The task is set for Al3Ga2P5 (I-4m2). At which pressure does its lattice parameter c come to 27.0924 Å, within 0.0300 Å? Calculations with PBE in VASP are used to answer this. Only the settings 0, 1.5, 3, 4.5 and 6 GPa are available for runs.

A first run at 0 GPa gives 27.4842 Å. The present value is too high. The side to search is set by a known relation: pressure usually shortens the lattice parameters. Accordingly 3 GPa is used. It yields 27.1679 Å. The last change helped, but not enough. So the search goes further, to 4.5 GPa. There, 27.0256 Å is found. No setting meets the tolerance. The target of 27.0924 Å lies between the results of 3 GPa and 4.5 GPa, which are neighbours among the available settings. Neither result is close enough. The nearest is obtained with 4.5 GPa, at 27.0256 Å. A straight line between the two results reaches the target at about 3.8 GPa.